Target: a maximum gap near the Fermi level of 4.087 eV for MgZnSi2O6 (R3), within 0.030 eV. Variable: share of Si replaced by Ga. Method: PBE in SIESTA 5.4.2. For this search, runs are limited to 0, 7.14, 12.5 and 25 %.

At 0 %, the first calculation yields 4.418 eV.

Because the starting setting lies at the edge of the range and its result is too high, the remaining settings all lie on one side. Of these, 12.5 % is run next and yields 4.106 eV.

This meets the target of 4.087 eV within the tolerance, and the search is complete after two runs.